## Finding the strain along [100] under uniaxial stress at which Lu2Si2O7 (C2/m) attains a target uniaxial stress

This section determines the strain along [100] under uniaxial stress at which Lu2Si2O7 (C2/m) has a uniaxial stress of 5.1 GPa, to within 0.5 GPa, using PET-OMat-S calculations in UPET. I could run the calculations only at the following settings: -2.4, -1.2, +1.2 and +2.4 %.

My first calculation was made at -1.2 % and gave -2.7 GPa.

The last result was too low, and because more stretching needs more tensile stress, the following run used +2.4 %. It returned 5.3 GPa.

Since this value lies within the tolerance, no further runs were needed, and the search took two runs in total.